We want the strain along [100] under uniaxial stress at which Ta3N5 (Cmcm) has a transverse strain of 1.1 %, with a tolerance of 0.1 %. Each run is an r2SCAN calculation in VASP 6.6.1. Only the following settings can be used in a run: -3, -1.5, +1.5 and +3 %.

The first run, at +1.5 %, gives -0.5 %. At this point the result is too low. It is known that a crystal that is stretched in one direction usually shrinks across it. Applying this, the next setting is -3 %, and the run gives 1.1 %. This lies within the tolerance around the target, and the search is complete after two runs.